The aim here is to find, among 12 crystals that contain oxygen, one with a Debye temperature of 576.5 K to within 30.0 K. Each candidate gets its own revPBE calculation in SIESTA 5.4.2, one after the other. For guidance we have the mean atomic mass of all candidates, as follows:

<table>
<tr><th>candidate</th><th>structure</th><th>mean atomic mass (u)</th></tr>
<tr><td>SnCO4</td><td>I-4</td><td>32.5</td></tr>
<tr><td>CaPbO2</td><td>Pmma</td><td>69.8</td></tr>
<tr><td>HfGeO4</td><td>Cmmm</td><td>52.5</td></tr>
<tr><td>CaAg2O2</td><td>C2/c</td><td>57.6</td></tr>
<tr><td>HgO</td><td>zinc blende</td><td>108.3</td></tr>
<tr><td>TaIrO4</td><td>Cmmm</td><td>72.9</td></tr>
<tr><td>CaSiO3</td><td>cubic perovskite</td><td>23.2</td></tr>
<tr><td>HgO</td><td>wurtzite</td><td>108.3</td></tr>
<tr><td>ScInO3</td><td>cubic perovskite</td><td>41.6</td></tr>
<tr><td>LiBiO3</td><td>R-3</td><td>52.8</td></tr>
<tr><td>SnSiO4</td><td>F-43m</td><td>35.1</td></tr>
<tr><td>GeSiO3</td><td>cubic perovskite</td><td>29.7</td></tr>
</table>

In earlier results for crystals that contain oxygen, those with a higher mean atomic mass have tended to show a lower Debye temperature, and we use that to choose the next candidate.

1. Our first calculation, for LiBiO3, gives 248.5 K.
2. Since we fell short, the next candidate is GeSiO3, whose mean atomic mass is lower at 29.7 u. It comes out at 751.8 K.
3. A linear estimate from the last two results points to a mean atomic mass near 37.7 u. The nearest remaining candidate is SnSiO4 (35.1 u), which gives 291.8 K.
4. The straight line through the last two results reaches the target at a mean atomic mass of about 31.8 u, so SnCO4, with 32.5 u, is next. It comes out at 308.1 K.

After four runs, we have not found the crystal we were looking for. The results and the search rule point to a mean atomic mass between 29.7 u and 32.5 u, aiming at 576.5 K, yet no candidate left to try has a value there. Of everything computed, GeSiO3 came closest with 751.8 K.